I look among 15 crystals of space group Immm for one with a density of 12.8 g/cm³ within 0.3 g/cm³, calculating each candidate in turn with LDA in VASP. The table gives the known mean atomic mass of each candidate.

| candidate | mean atomic mass (u) |
|---|---|
| Zr2HfTiO8 | 44.73 |
| Ga4Te3S3 | 75.79 |
| NiIr2 | 147.71 |
| TaNb2P3 | 76.61 |
| Co3Cu2 | 60.78 |
| Zr2GeO6 | 39.01 |
| WMo3 | 117.92 |
| Hf2GeSnO8 | 56.36 |
| ScGa6Fe6 | 61.41 |
| Sc3Al2N5 | 25.89 |
| TaNb2C3 | 67.13 |
| Hf3GeO8 | 61.34 |
| HfTi2C3 | 51.71 |
| Sc2InN3 | 41.13 |
| VNi2 | 56.11 |

For crystals of space group Immm, a higher mean atomic mass has mostly gone with a higher density in earlier results, and this guided my choice.

Starting with Ga4Te3S3, I obtain a density of 6.0 g/cm³. The result is too low. I move to a higher mean atomic mass and try NiIr2 (147.71 u), which gives 19.2 g/cm³. A straight line through the last two results puts the target at a mean atomic mass of about 112.84 u. Of the remaining candidates, WMo3 comes nearest (117.92 u), and it gives 12.9 g/cm³. It matches the target of 12.8 g/cm³, so the search ends with this crystal.